Using PBE in GPAW, we search for the shear strain between [010] and [001] at which HfSnC2 (Cm) has a minimum direct gap of 1.935 eV, to within 0.001 eV. Calculations are available only at 0, +1.5, +3 and +4.5 %.

At 0 %, the first calculation yields 1.937 eV. The first run sat at the edge of the available settings and exceeded the target. The search therefore moved inward to +1.5 %, where the result was 1.935 eV. The value of 1.935 eV at +1.5 % meets the target. In total, two runs were needed.